The aim is to find which of 10 films with (10-10) faces has a surface energy of 0.7 J/m², within 0.1 J/m². The surface energy is calculated for one candidate at a time with SevenNet-l3i5 in SevenNet 0.13.0. Earlier calculations provide the mean nearest-neighbour distance of each candidate, as listed below.

```
candidate         crystal structure    film  mean nearest-neighbour distance (Å)
Al6SeC3S2(10-10)               P31m   5.2 Å                               1.9903
Mn3Ir(10-10)               P6_3/mmc   4.5 Å                               2.4930
Al5GaN6(10-10)                 P31m  14.1 Å                               1.8743
GaN(10-10)                 wurtzite  13.8 Å                               1.9241
MgTe(10-10)                  P6_3mc   4.0 Å                               2.7326
ZnAu(10-10)               NiAs type  10.5 Å                               2.6581
Ni2Ge3(10-10)                 P-3m1   7.0 Å                               2.3566
In3Ni2(10-10)                 P-3m1  11.3 Å                               2.6042
RhBi(10-10)               NiAs type   3.6 Å                               2.7753
CoNiSi4(10-10)                 R-3m   6.5 Å                               2.2747
```

Earlier results for films with (10-10) faces show that those with a larger mean nearest-neighbour distance mostly have a lower surface energy. This was used to guide the choice of the next candidate.

The first candidate is Mn3Ir(10-10), and its surface energy comes out as 2.2 J/m². Because this is too high, we move to a larger mean nearest-neighbour distance and calculate RhBi(10-10), whose mean nearest-neighbour distance is 2.7753 Å. This gives 0.7 J/m². This is within the tolerance, and the search ended after two runs with this crystal.